The aim was to find the pressure at which the maximum zone-centre phonon frequency without LO shift of MgCl2 (R-3m) reached 331.28 cm⁻¹, within 0.60 cm⁻¹. This was determined by calculations with MACE-MPA-0+D3(BJ) in MACE 0.3.16. Only the settings 0, 1, 2 and 4 GPa were accessible to the calculations.

Starting at 0 GPa, the calculation gave a value of 325.41 cm⁻¹. Since the first run already lay at an end of the range and fell below the target, the remaining choices lay on a single side. The search moved to 1 GPa, where the result was 329.71 cm⁻¹. The change was in the right direction but insufficient, so the setting was moved on to 4 GPa, which gave 337.52 cm⁻¹. The last two results, joined by a straight line, pointed to roughly 1.6 GPa. Since 2 GPa was the nearest available setting, the run was made there, giving 331.50 cm⁻¹. This value satisfied the tolerance set for the target, and the search finished after four runs in total.

The table below lists each of these runs in the order in which it was performed.

```
pressure (GPa)  max. phonon at Γ, no LO shift (cm⁻¹)
0                                             325.41
1                                             329.71
4                                             337.52
2                                             331.50
```